# Finding the pressure that gives KSi2BO6 (P2_12_12_1) a chosen lattice parameter b

The task is to find the pressure at which KSi2BO6 (P2_12_12_1) has a lattice parameter b of 9.882 Å, give or take 0.010 Å. We use r2SCAN in the unnamed plane-wave code and try one setting after another. Only 0, 1.5, 3 and 4.5 GPa are available as settings for the runs, and any answer must be chosen from among them.

The first run is made at 0 GPa and gives a value of 9.960 Å.

Since the result so far is too high and since pressure usually shortens the lattice parameters, the sensible next step is 3 GPa. Running it gives 9.811 Å.

A straight line through the last two runs reaches the target at about 1.6 GPa. The nearest setting available is 1.5 GPa, and it gives 9.881 Å.

The result lies within the tolerance, which means the search is finished. Reaching 9.882 Å took three runs.

It helps to see the runs side by side, so the table that follows collects them in the order we ran them.

```
pressure (GPa),b (Å)
0,9.960
3,9.811
1.5,9.881
```